The task is to find the strain along [110] under uniaxial stress at which the density of states near the Fermi level of ZrHfCo4Si4 (P4/mmm) reaches 0.55 states/eV per atom, within 0.01 states/eV per atom, using PBEsol calculations in VASP 6.6.1. Only the settings 0, +1.2, +2.4 and +3.6 % were available for the runs.

The first run, at 0 %, gives 0.51 states/eV per atom.

A value below the target came from the very first run, which used an extreme setting. Only the settings on the opposite side are left, and +2.4 % is tried next, giving 0.59 states/eV per atom.

A straight line through the last two runs reaches the target at about +1.2 %. The nearest available setting is +1.2 %, which gives 0.55 states/eV per atom.

That result lies close enough to 0.55 states/eV per atom, so no further run is needed.

For reference, each run described above appears in the following table, in order of execution.

| strain (%) | DOS within 0.2 eV of the Fermi level (states/eV per atom) |
|---|---|
| 0 | 0.51 |
| 2.4 | 0.59 |
| 1.2 | 0.55 |